The aim is to find, among 13 crystals that contain aluminium, a crystal with a minimum direct gap of 0.82 eV, allowing 0.10 eV. Calculations with revTPSS in VASP 6.6.1 are done for one candidate after another. Structural relaxation had been carried out beforehand with PBEsol, and these structures were used without change. For every candidate, the mean atomic mass is known in advance and is given in the following table.

| candidate | structure | mean atomic mass (u) |
|---|---|---|
| AlSb | Pa-3 | 74 |
| Sc3AlN4 | R-3m | 27 |
| Al2GaInSe6 | R3 | 71 |
| Zr2AlTlO6 | Amm2 | 51 |
| Y3AlO6 | Cm | 39 |
| AlGaIn2O6 | Cm | 42 |
| AlP | Pa-3 | 29 |
| AlGa2SbP2 | I-4m2 | 58 |
| YAlN2 | P3m1 | 36 |
| Al5Sb2As2P | R3m | 56 |
| AlInTeC | R3m | 70 |
| Al2AsP | R3m | 40 |
| ScAlGa2N4 | P-42m | 33 |

Earlier results give a useful pointer here: among crystals that contain aluminium, those with a higher mean atomic mass tend, in most cases, to have a smaller minimum direct gap.

The search starts with YAlN2, whose minimum direct gap is found to be 2.42 eV.

As the value is too high, the next candidate should have a higher mean atomic mass. For AlGa2SbP2, with 58 u, the calculation gives 0.59 eV.

A straight line through the last two results puts the target at a mean atomic mass of about 55 u. Among the remaining candidates, Al5Sb2As2P comes nearest, at 56 u, and it gives 0.81 eV.

The search thus ends with this crystal, which matches the target of 0.82 eV within the tolerance. In total it took three runs.